# Which of the crystals of space group P6mm has the target density?

Using PBE in the unnamed code, we go through 16 crystals of space group P6mm one by one, looking for a density of 2.71 g/cm³ within 0.20 g/cm³. We already have the mean atomic mass for all candidates, as listed below.

| candidate | mean atomic mass (u) |
|---|---|
| B2SbP3 | 39 |
| AlB3P4 | 23 |
| Mo3H | 72 |
| K2H5 | 12 |
| Cd2BiO2 | 93 |
| Hf2Pd2Se2Br2O3 | 85 |
| CaTeI3 | 110 |
| Ga3SbN2 | 60 |
| Ta2SiO3 | 73 |
| Sr | 88 |
| B6N | 11 |
| HfGa2As2 | 94 |
| PdB3 | 35 |
| Y3NbN4 | 52 |
| Mg2BeS3 | 26 |
| BaTl4S4 | 120 |

Among crystals of space group P6mm, a higher mean atomic mass has mostly gone with a higher density in earlier results. We use that to guide the choice.

1. We start with K2H5, which gives a density of 0.68 g/cm³.
2. Too low a value calls for a higher mean atomic mass. The candidate PdB3, with 35 u, is calculated next and gives 6.26 g/cm³.
3. A straight line through the last two results puts the target at a mean atomic mass of about 20 u. Of the candidates left, AlB3P4 comes nearest (23 u), and it gives 2.80 g/cm³.

This is the crystal we were looking for, so the search stops here.